We search 13 crystals of space group R32 for one with a formation energy of -2.81 eV/atom to within 0.10 eV/atom, running PBEsol calculations in VASP 6.6.1 one candidate at a time. Earlier calculations give the mean nearest-neighbour distance of each candidate, listed below.

```
candidate	mean nearest-neighbour distance (Å)
GaInO3	2.031
GaInTe3	2.831
Cu5Sn	2.594
SrLaFe2O6	2.037
V2Ga3As3	2.565
Y2TiPbO6	2.033
YScO3	2.144
Be5Cd	2.332
Cr6Sb5P	2.462
BaLa2HfO6	2.171
CoNi2Rh3	2.558
TaW2N3	2.192
LaLuGa2O6	2.029
```

Among crystals of space group R32, a larger mean nearest-neighbour distance has mostly gone with a higher formation energy in earlier results, which helps us decide what to try.

Our first calculation is for TaW2N3, and it gives a formation energy of -0.66 eV/atom. Since the result is above the target, we pick a crystal with a smaller mean nearest-neighbour distance, namely LaLuGa2O6 (2.029 Å). It gives -2.74 eV/atom. This crystal is the one we were looking for, and the search stops here.